Finding the share of P replaced by As that gives Ga2InP3 (Cm) a chosen lattice parameter b

At which share of P replaced by As does the lattice parameter b of Ga2InP3 (Cm) reach 4.0138 Å, within 0.0080 Å? Calculations with LDA in SIESTA answer this. Calculations are available only at the following settings: 0, 16.7, 50, 83.3 and 100 %.

The first run, at 0 %, gives 3.9308 Å. Since the first run already sat at one end of the range of settings and its value was too low, the remaining candidates all lie on one side of it. Of these, 16.7 % comes next, and it gives 3.9598 Å.

A straight line through the last two runs reaches the target at about 48 %. The nearest available setting is 50 %, which gives 4.0083 Å. This is within the tolerance of the target, so the search ends here.

The following table gathers every run from this section, in the order in which it was performed.

<table>
<tr><th>share replaced (%)</th><th>b (Å)</th></tr>
<tr><td>0</td><td>3.9308</td></tr>
<tr><td>16.7</td><td>3.9598</td></tr>
<tr><td>50</td><td>4.0083</td></tr>
</table>